At which biaxial strain in the (001) plane does the mean nearest-neighbour distance of CsRbSr2Cl6 (Amm2) equal 2.991 Å, within 0.001 Å? Calculations with r2SCAN in VASP 6.6.1 settle it. Settings are fixed in advance. They are -1, -0.5, 0, +0.5 and +1 %, and runs are possible at these only.

The opening run uses 0 %. It yields 2.984 Å. So far the result is too low. Since stretching a crystal usually moves its atoms apart, the search moves to +0.5 %. That run gives 2.987 Å. A linear estimate from the last two runs points to about +1.17 %. The closest setting that can be used is +1 %. The result there is 2.991 Å. This is within the tolerance. The search ends.